**Looking through crystals of space group R-3m that contain rhodium for a target Fermi velocity**

Which of 12 crystals of space group R-3m that contain rhodium has a Fermi velocity of 3.38 ×10⁵ m/s, within 0.08 ×10⁵ m/s? We calculate the Fermi velocity with PBE in FLEUR MaX-R8.1, one candidate at a time. Note the two steps: the structures were relaxed with PBEsol, and the properties were calculated afterwards with a different method. We already have the mean atomic mass for all candidates, as listed below.

\begin{tabular}{lr}
\hline
candidate & mean atomic mass (u) \\
\hline
Co2NiRh & 69.9 \\
Co2RhRu & 80.5 \\
Co2PtRh & 104.0 \\
Co2RhIr & 103.2 \\
CoRh & 80.9 \\
AlCo2Rh & 61.9 \\
PtRh & 149.0 \\
NaRhO2 & 39.5 \\
TiRh & 75.4 \\
CuRh & 83.2 \\
RhRu & 102.0 \\
NiRh & 80.8 \\
\hline
\end{tabular}

Earlier results for crystals of space group R-3m that contain rhodium show that those with a higher mean atomic mass mostly have a higher Fermi velocity. We use this to guide the choice of the next candidate. We begin with NiRh. Its Fermi velocity comes out as 3.21 ×10⁵ m/s. That is too low. Moving to a higher mean atomic mass, we take CuRh, whose mean atomic mass is 83.2 u. Its result is 3.43 ×10⁵ m/s. This crystal is the one we were looking for, so the search ends after two runs.